A crystal with a maximum zone-centre phonon frequency without LO shift of 871.7 cm⁻¹ (tolerance 20.0 cm⁻¹) is sought among 10 crystals that contain tantalum. Each candidate is calculated in turn, using PBEsol in the unnamed code. Earlier calculations give the mean nearest-neighbour distance of all candidates. They are collected in the following table.

| candidate | mean nearest-neighbour distance (Å) |
|---|---|
| Ta2NbN3 (P-6) | 2.07 |
| HfTaSi (Fmmm) | 2.64 |
| Ta5Mo3N8 (Amm2) | 2.17 |
| LaMg2TaO6 (P4/mmm) | 2.21 |
| TiTaSi2 (R-3m) | 2.52 |
| ZrTaGe2 (P4/mmm) | 2.64 |
| TaCr2 (P6_3/mmc) | 2.54 |
| K2TaVO6 (Fm-3m) | 2.07 |
| TaW2Mo (P4mm) | 2.74 |
| Ti2TaSi6 (C222) | 2.55 |

For crystals that contain tantalum, a larger mean nearest-neighbour distance has mostly been found together with a lower maximum zone-centre phonon frequency without LO shift in earlier results. The next candidate was selected on this basis. For HfTaSi, taken first, the maximum zone-centre phonon frequency without LO shift is found to be 399.4 cm⁻¹. The value falls short of the target. A smaller mean nearest-neighbour distance is chosen, that of K2TaVO6 (2.07 Å), giving 866.9 cm⁻¹. This result meets the target of 871.7 cm⁻¹, so the crystal sought has been found, after two runs.